I searched for the pressure at which the calculated mean nearest-neighbour distance of GeSn (I-4m2) equals 2.8020 Å within 0.0030 Å. All runs used PBEsol in VASP 6.6.1. I could run the calculations only at the following settings: 0, 2, 4 and 6 GPa.

The first run, at 4 GPa, gave 2.7817 Å. It is known that pressure usually brings the atoms closer together. Because the current value was too low, this pointed to 0 GPa as the next setting, and the run there gave 2.8291 Å. A straight line through the last two runs reaches the target at about 2.3 GPa. The nearest available setting is 2 GPa, and it gave 2.8040 Å. Since this value lies within the tolerance, no further runs were needed, and the search took three runs in total.

I list the runs here in the order in which they were performed.

| pressure (GPa) | mean nearest-neighbour distance (Å) |
|---|---|
| 4 | 2.7817 |
| 0 | 2.8291 |
| 2 | 2.8040 |